A target Young's modulus of 349 GPa, with a tolerance of 4 GPa, is set for SnO2 (Pa-3). The required share of Sn replaced by Zr is located by calculations with rigid-ion Morse in LAMMPS. Runs are restricted to 0, 25, 50, 75 and 100 %.

The first run, at 0 %, gives 326 GPa. 25 % was chosen next and gave 339 GPa. It was selected because the first run, made at an extreme setting, gave a value that was too low, which leaves only the settings on one side. From a straight line through the two most recent results, the target is expected near 44 %. At 50 %, the closest available setting, 350 GPa is obtained. With this, 349 GPa is reached within the tolerance, and no further setting is tried.